Which share of Te replaced by Se yields the wanted density for GeSnTe2 (Cm)

At what share of Te replaced by Se does GeSnTe2 (Cm) have a density of 5.876 g/cm³, within 0.020 g/cm³? PBE runs in CP2K 2026.2 are used to find out. At 0, 25, 50, 75 and 100 % a run is possible, and at no other setting.

Starting at 50 % yields 5.676 g/cm³. The value falls short of the target. To find the direction, a second run is made at 75 %. Result: 5.617 g/cm³. The last step went the wrong way. Next comes 0 %, on the other side. It gives 5.877 g/cm³. Here the search ends, since the result is within the tolerance.